For ZnO (wurtzite), we need the thickness of a film with (10-10) faces at which its band gap comes to 0.864 eV within 0.020 eV. We find it with PBEsol runs in the unnamed code. Only the settings 5.6, 8.4, 11.2 and 14 Å are available for runs.

First, at 5.6 Å: 1.288 eV.

Starting from an extreme setting left just one direction open once the first value proved too high. Next in line is 11.2 Å, which yields 0.875 eV. This lies within the tolerance of the target, so the search ends after two runs.